The aim of this search is a volume per atom of 14.023 Å³ within 0.600 Å³ among 10 crystals of 5 elements. The volume per atom of each candidate was calculated individually with SevenNet-l3i5+D3(BJ) in SevenNet.

The table below gives the known mean atomic mass for every candidate.

| candidate | mean atomic mass (u) |
|---|---|
| Mg4Ti2SiGeO12 (R3) | 24 |
| La4Lu2ScAlO12 (Cm) | 58 |
| BaGaBH2O3 (P6_3/m) | 33 |
| Zn2AlAgS2O2 (Fmm2) | 45 |
| CaHfTiPbO6 (I-4) | 57 |
| Bi2Sb2Te2Se3S (Cm) | 119 |
| KNa3Ta2Nb2O12 (P-4m2) | 42 |
| KNaTaNbO6 (F-43m) | 43 |
| Bi2Sb2TeSe3S2 (Cm) | 109 |
| BaGaBO3F2 (P6_3/m) | 38 |

To choose among the candidates, I relied on earlier results for crystals of 5 elements: in these, the volume per atom is mostly larger where the mean atomic mass is higher.

The first candidate is BaGaBH2O3, whose volume per atom comes out as 12.263 Å³.

Since the result falls short of the target, the next candidate has a higher mean atomic mass. I took KNa3Ta2Nb2O12 (42 u) and obtained 12.703 Å³.

Drawing a straight line through the two most recent results gives a mean atomic mass of roughly 69 u. I therefore calculated La4Lu2ScAlO12 (58 u), the nearest candidate left, and obtained 14.091 Å³.

The search therefore ends here, with this crystal as the one sought.